## Finding the pressure that gives TiNb2WO8 (Cm) a chosen lattice parameter c

PBEsol calculations in the unnamed code are used to find the pressure at which the lattice parameter c of TiNb2WO8 (Cm) equals 6.368 Å to within 0.005 Å. Runs are available at 0, 3, 6 and 9 GPa and at no other settings.

Starting at 9 GPa, we get a result of 6.258 Å. The value obtained so far is too low. Since pressure usually shortens the lattice parameters, the next run uses 3 GPa, which gives 6.327 Å. At 0 GPa, the available setting closest to the linear estimate of -0.6 GPa from the last two runs, the result is 6.367 Å. That is within the tolerance, and the search stops here, after three runs in total.